The question here is at which biaxial strain in the (110) plane the minimum direct gap of Rb2Se (antifluorite) reaches 2.442 eV, within 0.006 eV. We answer it with r2SCAN+D3(BJ)-ATM calculations in the unnamed code. The available settings for this search are 0, +0.8, +1.6 and +2.4 %, so the answer has to be taken from these alone.

Starting at 0 %, we obtain 2.569 eV. With the first run at the extreme setting and its value too high, there is no room to move outward. The search proceeds with +0.8 % and obtains 2.528 eV. From a straight line through the latest two values, the target falls at roughly +2.48 %. Running the nearest setting, +2.4 %, gives 2.443 eV. Since this matches the target of 2.442 eV within the tolerance, no further runs are needed.